**A search among crystals that contain phosphorus for a chosen effective electron mass**

Calculations with PBEsol in VASP were made, one candidate at a time, to find which of 10 crystals that contain phosphorus reached an effective electron mass of 0.41 mₑ, within 0.02 mₑ.

The table below lists the band gap of the candidates, as obtained in earlier calculations.

| candidate | structure | band gap (eV) |
|---|---|---|
| B4PN3 | P-43m | 1.516 |
| Si2PN3 | P2_1 | 1.814 |
| Sr6GaP5 | P6_3/mcm | 0.722 |
| Ga2InAs2P | I-4m2 | 0.358 |
| SrLiAlIn2P4 | P-42m | 0.652 |
| Al4In2As3P3 | P3m1 | 0.878 |
| NaMg4As2P | P4/mmm | 0.638 |
| Mg2PI | R3m | 0.991 |
| ScAlP2 | P-4m2 | 0.904 |
| Al2SbP | P-4m2 | 0.521 |

Earlier results for crystals that contain phosphorus showed that those with a larger band gap mostly had a larger effective electron mass, and this guided the choice of candidates.

1. Starting with ScAlP2, the effective electron mass was found to be 0.48 mₑ.
2. To bring the value down, the search moved to a smaller band gap: Sr6GaP5, with 0.722 eV, gave 0.32 mₑ.
3. A straight line through the last two results gave about 0.824 eV for the band gap at the target. The candidate left closest to this was Al4In2As3P3, at 0.878 eV, and it gave 0.40 mₑ.

This crystal met the target within the tolerance, which concluded the search after three runs.